The task: find the biaxial strain in the (001) plane at which PtS (P4_2/mmc) has a density of 9.903 g/cm³, to within 0.010 g/cm³. We compute with PBE in CP2K. The set of possible settings consists of -0.75, 0, +0.75 and +1.5 % and nothing in between.

A first run at +1.5 % returns 9.717 g/cm³. We know that stretching a crystal usually lowers its density. With the current value too low, this points to +0.75 %, which yields 9.806 g/cm³.

A linear estimate puts the target at about -0.07 %. The closest available setting is 0 %, which yields 9.896 g/cm³. This matches the target 9.903 g/cm³ within the tolerance, so no further run is needed. The search uses three runs.